The target is a formation energy of −0.52 eV/atom, within 0.05 eV/atom, among 10 crystals of four elements. The formation energy is obtained for one candidate at a time from r2SCAN calculations in VASP. Prior to the search, the mean atomic mass of each candidate is known. These values are given below.

```
candidate    structure  mean atomic mass (u)
Cs2NaSbCl6       Fm-3m                 62.33
Pd3PtSi3Ge          Cc                 83.90
Sc2Ga3InN6       P-3m1                 41.50
AlIn2Sb2As        Imm2                 95.84
Rb2GaTlCl6      P4/mmm                 65.77
Pb4TeSeS2         Fmm2                137.44
HfNbW2Mo4       P4/mmm                127.86
Bi2Se2ICl       Pmn2_1                123.04
Sn2Sb2Te4Se         Cm                118.92
ZnAg2SnS4       Pmn2_1                 66.01
```

Within crystals of four elements, earlier results show a higher formation energy mostly accompanying a higher mean atomic mass, which guides the selection. The first candidate is HfNbW2Mo4, whose formation energy comes out as −0.09 eV/atom. Since the value is too high, a candidate with a lower mean atomic mass follows, namely AlIn2Sb2As with 95.84 u. The calculation gives −0.30 eV/atom. A straight line through the last two results puts the target at a mean atomic mass of about 62.30 u. Of those left, Cs2NaSbCl6 comes nearest (62.33 u), and it gives −1.79 eV/atom. A straight line through the last two results puts the target at a mean atomic mass of about 90.89 u. Pd3PtSi3Ge comes nearest among those left, at 83.90 u. It gives −0.53 eV/atom. The result matches the target of −0.52 eV/atom, so this is the crystal that was looked for.